Which of 11 crystals of two elements has a bulk modulus of 52.57 GPa, within 6.00 GPa, is determined by calculating the bulk modulus for one candidate at a time with PET-OMat-S in UPET. The table below lists the volume per atom of each candidate, taken from earlier calculations.

| candidate | structure | volume per atom (Å³) |
|---|---|---|
| LiAg2 | P-3m1 | 16.89 |
| Li3Cu5 | P3m1 | 12.63 |
| FeSn | CsCl type | 15.43 |
| NaSi5 | P-42_1m | 18.34 |
| TiAs | rock salt | 17.51 |
| HfIr2 | cubic Laves | 16.87 |
| CoPt | P4/nmm | 13.38 |
| Nb5W2 | I4/mmm | 17.60 |
| BaS | rock salt | 33.66 |
| CaAl2 | cubic Laves | 21.47 |
| CrFe2 | Fmmm | 11.39 |

Among crystals of two elements, a larger volume per atom has mostly gone with a lower bulk modulus in earlier results. The choice of candidate is guided by this. The first candidate is NaSi5, with a calculated bulk modulus of 69.36 GPa. As the last value lies above the target, CaAl2, with a larger volume per atom of 21.47 Å³, follows. It yields 53.93 GPa. The target of 52.57 GPa is met, so this is the crystal that was looked for.